We looked for a crystal among 11 crystals of space group R3 whose bulk modulus is 175 GPa, with a tolerance of 4 GPa. Each candidate was calculated in turn with SevenNet-0 in SevenNet. For each candidate, the volume per atom is known from previous calculations:

```
candidate   volume per atom (Å³)
Ti2ZnCdO6                  11.44
LiZr2BiO6                  13.66
ZnCdSiGeO6                 10.63
Cd2SiGeO6                  11.28
Sc2SnPbO6                  13.49
ScAl2SbO6                  10.58
ScIn3O6                    12.97
MgHf2ZnO6                  11.79
Sc2GaInSe6                 24.57
Ni3SO6                      9.29
Mg2SiGeSe6                 22.44
```

Our choice was guided by earlier results for crystals of space group R3, where those with a larger volume per atom mostly have a lower bulk modulus. First we calculated Sc2GaInSe6: 61 GPa. Since this is too low, the next candidate should have a smaller volume per atom. We chose ScAl2SbO6 (10.58 Å³) and got 141 GPa. This is lower than we want, so we went to Ni3SO6, whose volume per atom of 9.29 Å³ is smaller. We get 174 GPa. This crystal fits the target of 175 GPa, and the search ends after three runs.